**Locating the biaxial strain in the (0001) plane at which Os (hcp) attains a target strain normal to the plane**

Using SevenNet at the SevenNet-0 level, we search for the biaxial strain in the (0001) plane at which Os (hcp) attains a strain normal to the plane of −1.497 %, to within 0.200 %. The search is restricted to the discrete settings -1.6, -0.8, +0.8 and +1.6 %.

A first run is performed at +0.8 % and gives −1.018 %. The present value is too high. Because a crystal that is stretched in a plane usually gets thinner across it, the appropriate next setting is +1.6 %, and this yields −1.864 %. Neither of the neighbouring settings +0.8 % and +1.6 % reproduces −1.497 % within the tolerance, although their results lie on either side of it. The closest value, −1.864 %, is that of +1.6 %. A linear estimate between the two places the target at about +1.25 %.